Target: a transverse strain of 0.37 % for ZrTiN2O (Cm), within 0.09 %. Setting varied: strain along [100] under uniaxial stress. Method: MACE-MPA-0 in MACE 0.3.16. Values are available at -1.6, -0.8, +0.8 and +1.6 %. Other settings have no entries.

Run 1 is at -1.6 %. The result is 1.02 %. So far the result is too high. We know that a crystal that is stretched in one direction usually shrinks across it. This points to +0.8 %, which gives -0.36 %. Drawing a straight line through the last two results puts the target near -0.47 %. The closest setting we can use is -0.8 %. The result is 0.40 %. This matches the target of 0.37 % within the tolerance. The search stops after three runs.